The aim is to find the share of Cu replaced by Al at which Cu (fcc) has a lattice parameter a of 3.52 Å, to within 0.02 Å. Each trial setting is calculated with LDA using Quantum ESPRESSO. Runs are available at 0, 25, 75 and 100 % and at no other settings.

Starting at 100 %, we get a result of 3.99 Å. With the first run at a limit of the range and its value too high, the remaining choices all lie on one side. The run at 75 % yields 3.85 Å. Fitting a straight line through the last two runs, we expect the target near 16 %. The closest setting available is 25 %, and there the result is 3.59 Å. Drawing a straight line through the last two points puts the target near 12 %. We run the closest available setting, 0 %, and obtain 3.52 Å. The result is close enough to the target of 3.52 Å, and no further runs are needed.